To find a crystal with a minimum direct gap of 2.484 eV, within 0.060 eV, among 13 films with (11-20) faces that contain sulfur, the candidates are calculated successively with PBE in the unnamed plane-wave code. For each candidate, the mean nearest-neighbour distance has been determined in earlier calculations. These values are collected below.

| candidate | crystal structure | film | mean nearest-neighbour distance (Å) |
|---|---|---|---|
| Mg2Zn8Se5S5(11-20) | – | 8 Å, Se at the surface | 2.35 |
| Sn4PbTe2S3(11-20) | R3m | 8.6 Å | 2.77 |
| CdPbSeS(11-20) | R3m | 6.3 Å | 2.58 |
| Al2CS(11-20) | R3m | 3.5 Å | 2.01 |
| Mg2Zn8S5O5(11-20) | – | 8 Å, O at the surface | 2.04 |
| SnPbTeS(11-20) | R3m | 6.6 Å | 2.74 |
| Hg5Te2S3(11-20) | R3m | 4.4 Å | 2.54 |
| CdS(11-20) | wurtzite | 6.3 Å | 2.50 |
| ZnS(11-20) | wurtzite | 5.8 Å | 2.29 |
| ZnBe3Te2S2(11-20) | R3m | 7.7 Å | 2.21 |
| KYS2(11-20) | R-3m | 6.1 Å | 2.78 |
| Cd3Hg2SeS4(11-20) | R3m | 8.5 Å | 2.52 |
| MgS2(11-20) | R-3m | 10.0 Å | 2.25 |

The choice is guided by a trend in earlier results for films with (11-20) faces that contain sulfur: those with a larger mean nearest-neighbour distance mostly show a smaller minimum direct gap. The first calculation, for ZnS(11-20), gives a minimum direct gap of 2.724 eV. To lower the result, the search moves to a larger mean nearest-neighbour distance, selecting Mg2Zn8Se5S5(11-20) (2.35 Å). The value obtained is 2.435 eV. The result matches the target of 2.484 eV, so this crystal is the one sought.